We look for the strain along [100] under uniaxial stress at which NbW2CN2 (Amm2) has a density of 13.28 g/cm³, within 0.01 g/cm³. The runs use r2SCAN in VASP 6.6.1. We can only run the calculations at -3, -2, -1 and 0 %.

At 0 %, the first run gives 13.21 g/cm³. The current value is too low, and stretching a crystal usually lowers its density. We therefore try -2 % and get 13.36 g/cm³.

From the last two runs, a straight line hits the target at roughly -0.9 %. At -1 %, the closest setting, the result is 13.28 g/cm³. The result meets the tolerance. We stop here.